YSc4AlN6 (P4mm): the biaxial strain in the (001) plane required for a specified in-plane stress

We searched for the biaxial strain in the (001) plane that brought the in-plane stress of YSc4AlN6 (P4mm) to −6.2 GPa, within 0.6 GPa, using MACE-MPA-0 calculations performed with MACE 0.3.16. The grid of settings comprised -2, -1, +1 and +2 % only.

At +1 %, the initial calculation yielded 3.3 GPa.

The value obtained so far was too high. Since more stretching needs more tensile stress, the next run used −2 %, which gave −6.0 GPa. The result met the target of −6.2 GPa within the tolerance, so no further runs were made.